Which of 12 crystals that contain germanium has a minimum direct gap of 3.2 eV, within 0.1 eV? Minimum direct gap is calculated one candidate at a time with HSE06 in the unnamed plane-wave code. The input structures are r2SCAN relaxed structures.

Mean atomic mass, already known, for each candidate:

| candidate | mean atomic mass (u) |
|---|---|
| BeGeAs2 (I-42d) | 58 |
| GeO2 (P3_121) | 35 |
| Ge3SnO8 (Immm) | 39 |
| ZnAg2GeTe4 (I-4) | 108 |
| MgCdGe2P4 (I-4) | 51 |
| Ge3SnO8 (Pmmm) | 39 |
| Ge3Sn3N8 (R-3m) | 49 |
| Cu2GePbS4 (I-4) | 67 |
| Zn3Si2GeP6 (C2) | 43 |
| Mg2Ge2Sb3P (C2) | 74 |
| ZnGa2GeN4 (I-42m) | 42 |
| AgGeBO4 (I-4) | 36 |

The choice is guided by earlier results for crystals that contain germanium: where the mean atomic mass is higher, the minimum direct gap is mostly smaller. First candidate: AgGeBO4, minimum direct gap 4.2 eV. The result is too high, so MgCdGe2P4 follows, its mean atomic mass higher at 51 u. Result 2.2 eV. The last two results, joined by a straight line, reach the target at a mean atomic mass of approximately 44 u. The next candidate is therefore Zn3Si2GeP6 (43 u), giving 1.5 eV. With Zn3Si2GeP6 the result moved away from the target. So mean atomic mass is not all that counts, and the search continues. Being below the target, the result points to a lower mean atomic mass. For Ge3SnO8 (Immm) (mean atomic mass 39 u), the calculation gave 3.3 eV. It is within tolerance, so this is the crystal sought.